Finding the strain along [0001] under uniaxial stress at which the Fermi velocity of YGa2 (P6/mmm) is 5.86 ×10⁵ m/s, within 0.06 ×10⁵ m/s, took several PBEsol calculations in VASP 6.6.1, which I describe below. Bear in mind that the calculations can be set up at -3, -1.5, 0, +1.5 and +3 % and at no other settings.

I started at 0 % and got 6.36 ×10⁵ m/s. Since the result was too high and one point alone gives no direction, I added a run at +1.5 %, which came out at 6.52 ×10⁵ m/s. Drawing a straight line through the last two results puts the target at roughly -4.7 %. The closest setting I could use was -3 %, and there the result was 5.71 ×10⁵ m/s. The last two runs, joined by a straight line, point to about -2.2 %. I ran the nearest setting available, -1.5 %, which came out at 5.99 ×10⁵ m/s. No setting reached the target in the end. -3 % and -1.5 % are neighbours among the available settings, and 5.86 ×10⁵ m/s lies between their results, yet neither result falls within the tolerance. The closer of the two is -1.5 %, with 5.99 ×10⁵ m/s, and a straight line between them reaches the target at about -2.2 %.